Calculations with PBE, run in the unnamed code, can tell us at which isotropic strain the pressure of Li (bcc) comes to 1.2 GPa, within a tolerance of 0.1 GPa. The calculations can only be carried out at a fixed set of settings, namely -3, -2.5, -2, -1.5, -1, -0.5, +0.5, +1, +1.5, +2, +2.5 and +3 %.

At +2 %, the starting point, the result is -0.7 GPa. With the current result too low, physics offers a clear hint: compressing the lattice raises the pressure. Following that hint, the search moves to -1.5 %, which gives 0.7 GPa. The result has moved toward the target but has not reached it, so we continue to -2 % and get 0.9 GPa. Continuing in the same direction, to -2.5 %, gives 1.2 GPa, since the previous step had not gone far enough. That result lies within the tolerance, and the search ends here, after four runs.